Which biaxial strain in the (110) plane gives GaAs (zinc blende) a density of 4.992 g/cm³, within 0.010 g/cm³, is determined here by calculations with GFN1-xTB in tblite. Runs could be performed at -1.2, 0, +1.2 and +2.4 % and at no other settings.

To begin with, a run at +2.4 % gives 4.824 g/cm³.

Here the value was too low, and stretching a crystal usually lowers its density. The next setting chosen on that basis was 0 %, giving 4.986 g/cm³.

Since this is within the tolerance of the target value, the search was complete after two runs.